Target: a volume per atom of 13.626 Å³ for TaW4Si9Ge (I4mm), within 0.020 Å³. The setting to vary is the biaxial strain in the (001) plane. All runs use PET-OMAD-S in UPET 0.3.1. Only -1, -0.5, 0, +0.5 and +1 % can be used. Other settings are not available for runs.

At −1 %, the first calculation gives 13.512 Å³. The value so far is too low. It is known that stretching a crystal usually gives it more volume. The next setting is therefore −0.5 %. It gives 13.618 Å³. This is within the tolerance. The search ends.